# Searching crystals of the Cu3Au type that contain palladium for a target longitudinal speed of sound

One at a time, 13 crystals of the Cu3Au type that contain palladium are calculated with PBEsol in VASP 6.6.1 until one shows a longitudinal speed of sound of 5.69 km/s, within 0.06 km/s. The following table gives the known mean atomic mass of each candidate.

```
candidate  mean atomic mass (u)
Pd3Sn                     109.5
PdMo3                      98.6
AgPd3                     106.8
InPd3                     108.5
PdPt3                     172.9
YPd3                      102.0
CoPd3                      94.5
Pd3Rh                     105.5
TiPd3                      91.8
CuPd3                      95.7
LuPd3                     123.6
Co3Pd                      70.8
Ni3Pd                      70.6
```

For crystals of the Cu3Au type that contain palladium, earlier results indicate that the longitudinal speed of sound is mostly lower where the mean atomic mass is higher. The search uses this as a guide.

The first candidate is AgPd3, and its longitudinal speed of sound comes out as 4.66 km/s. Next, because the value is too low, comes Ni3Pd, whose mean atomic mass of 70.6 u is lower. Its result is 5.83 km/s. By a linear estimate from the last two results, the target corresponds to a mean atomic mass of about 74.9 u. The closest remaining candidate, Co3Pd at 70.8 u, gives 5.99 km/s. Against expectation, Co3Pd led away from the target, so factors besides the mean atomic mass matter. The search continues nonetheless. With the result above the target, CoPd3 is chosen for its higher mean atomic mass of 94.5 u. It gives 5.20 km/s. Linear estimation from the last two results suggests a mean atomic mass of about 79.8 u. Nearest among those left is TiPd3, with 91.8 u, which gives 5.69 km/s. Since this is within the tolerance of the target value, this crystal is the one that was looked for, found after five runs.